## Choosing the biaxial strain in the (001) plane to tune the basal-plane Drude plasma energy of ScAs (rock salt)

At which biaxial strain in the (001) plane does the basal-plane Drude plasma energy of ScAs (rock salt) reach 3.39 eV, within 0.03 eV? Calculations with PBEsol in the unnamed code answer this. No setting other than -2.4, -1.2, +1.2 and +2.4 % can be run.

Starting at +2.4 %, we obtain 2.88 eV. With the first run at an extreme setting and its value too low, the search can only continue to one side. +1.2 % gives 3.00 eV. From a straight line through the last two runs, the estimate is -2.7 %. The run at -2.4 %, nearest to it, gives 3.38 eV. That is within tolerance, so no further run is needed. The search took three runs.